Choosing the biaxial strain in the (0001) plane that gives MgTe (wurtzite) a target density

The biaxial strain in the (0001) plane is varied until the density of MgTe (wurtzite) lies within 0.010 g/cm³ of 3.880 g/cm³. The density is obtained with PBE in GPAW. Only the settings -4.5, -3, -1.5 and 0 % are available for calculation.

At 0 %, the first run yields 3.665 g/cm³. The last result was too low. The relevant physical fact is that stretching a crystal usually lowers its density. Accordingly, -1.5 % was chosen next. This run gave 3.731 g/cm³. Drawing a straight line through the last two runs gives about -4.9 %. At -4.5 %, the nearest available setting, the result is 3.875 g/cm³. The target is met within the tolerance. The search ends with this run.